Using PBEsol in Quantum ESPRESSO 7.5, we search for the strain along [1-100] under uniaxial stress at which the bulk modulus of LiBC (P6_3/mmc) lies within 0.5 GPa of 155.3 GPa. We are restricted to the settings -0.5, 0, +0.5 and +1 %, and no other runs can be performed.

A first calculation at 0 % yields 156.4 GPa. This is too high, and a single run does not tell us which way to go, so we make a second run at +1 %. It gives 151.1 GPa. The target therefore lies between the results at 0 % and +1 %, so the next run is at +0.5 %, which lies between them. It gives 153.8 GPa. The settings 0 % and +0.5 % are neighbours among those available, and the target of 155.3 GPa lies between their results, yet neither result falls within the tolerance. The closer of the two is 0 %, with 156.4 GPa. A straight line drawn between the two results would reach the target at about +0.21 %.

The table below lists all the runs described above, in the order in which they were made.

```
strain (%),bulk modulus (GPa)
0,156.4
1,151.1
0.5,153.8
```